# Co4Si3Ge (R3): setting the mean nearest-neighbour distance by changing the pressure

The target is a mean nearest-neighbour distance of 2.327 Å for Co4Si3Ge (R3), with a tolerance of 0.002 Å. The pressure is varied, and each setting is calculated with SevenNet-0 in SevenNet 0.13.0. Only the values 0, 4, 8 and 16 GPa can be sampled in the calculations.

We start at 0 GPa. The result is 2.337 Å.

The value is too high at this point. We moved to 8 GPa, since pressure usually brings the atoms closer together. The new value is 2.318 Å.

A linear estimate from the last two runs puts the target near 4.2 GPa. The closest setting is 4 GPa. It gives 2.327 Å.

This value is close enough to the target. The search is complete after three runs.